# A chosen mean nearest-neighbour distance for InPd (CsCl type), reached by varying the biaxial strain in the (001) plane

The target for InPd (CsCl type) is a mean nearest-neighbour distance of 2.8754 Å, within 0.0010 Å. The setting to find is the biaxial strain in the (001) plane, and PBE calculations in VASP are used for it. Calculations can be done at 0, +1, +2 and +3 % and at no other setting.

Run one is at 0 % and yields 2.8626 Å.

So far the result is too low. We know that stretching a crystal usually moves its atoms apart. That points to +2 %, which gives 2.8759 Å. That is within the tolerance, so the search stops here.